The task: find, among 12 crystals that contain copper, a crystal whose Fermi velocity equals 2.861 ×10⁵ m/s to within 0.300 ×10⁵ m/s. PBEsol calculations in Quantum ESPRESSO handle one candidate at a time.

We start from the mean nearest-neighbour distance of the candidates, which earlier calculations provide and the following table shows.

| candidate | mean nearest-neighbour distance (Å) |
|---|---|
| AlCuRe2 (Pmmm) | 2.5084 |
| Al2CoCu (R3m) | 2.4676 |
| CuRu3 (P-6m2) | 2.5961 |
| CrCoCu (Imm2) | 2.4308 |
| GaCuAg (I4mm) | 2.5975 |
| Co3Cu (P4/mmm) | 2.4382 |
| InCu2Ag (P-3m1) | 2.6793 |
| LiAlCu2 (Heusler) | 2.5105 |
| AlCuIrRu (P3m1) | 2.5725 |
| Cu2PtRh (R3m) | 2.5514 |
| TiCuO2 (R-3m) | 1.8993 |
| NiCu3 (R-3m) | 2.4817 |

Earlier results on crystals that contain copper guide the search. In that group, crystals whose mean nearest-neighbour distance is larger mostly have a higher Fermi velocity.

We start with LiAlCu2, which gives 11.065 ×10⁵ m/s.

That is too high, so we take a crystal with a smaller mean nearest-neighbour distance: TiCuO2, with 1.8993 Å. It gives 3.053 ×10⁵ m/s.

This meets the target 2.861 ×10⁵ m/s, so this crystal is the one we look for. The search ends after two runs.